Target change in volume per atom of Sc2Ge2Te5 (P-3m1) and the corresponding pressure

The question is at which pressure the change in volume per atom of Sc2Ge2Te5 (P-3m1) comes to -4.37 %, within 0.40 %. It was answered by calculations with rev-vdW-DF2 using Quantum ESPRESSO. Calculations can be performed only at the following settings: 2, 4, 6 and 8 GPa.

The search was begun at 4 GPa, where -8.06 % was obtained. As the value was too low and the direction of change was not yet known, a second run was made at 6 GPa. It gave -10.88 %. By a linear estimate, the target is reached at about 1.4 GPa. The run at the nearest setting, 2 GPa, yielded -4.60 %. The target of -4.37 % was thus met within the tolerance, and no further runs were made.